Target elastic constant C11 in crystals of three elements

Among 10 crystals of three elements, one with an elastic constant C11 of 258.33 GPa, within 20.00 GPa, is sought. The elastic constant C11 is obtained with r2SCAN in VASP, one candidate per run.

The table lists the mean nearest-neighbour distance of each candidate, taken from earlier calculations.

```
candidate	mean nearest-neighbour distance (Å)
CaCdO2 (P4/mmm)	2.376
TiNbC2 (P4/mmm)	2.211
CsSnI3 (cubic perovskite)	3.380
MgCdSe2 (P-3m1)	2.788
Sn2SeO3 (R-3m)	2.203
AlGa2As3 (I-4m2)	2.455
HfPtGe (half-Heusler)	2.654
Ti2Co3Ir3 (R-3m)	2.620
TiSF2 (P4/mmm)	2.039
NbWC2 (P4/mmm)	2.211
```

The candidates are crystals of three elements. For such crystals of three elements, earlier results link a larger mean nearest-neighbour distance with a lower elastic constant C11 in most cases. The choice relies on this link. For the first candidate, Sn2SeO3, the elastic constant C11 comes out as 142.03 GPa. Below target. Next is TiSF2, chosen for its smaller mean nearest-neighbour distance (2.039 Å), with the result 253.81 GPa. This crystal is the one that was looked for, and the search ends here.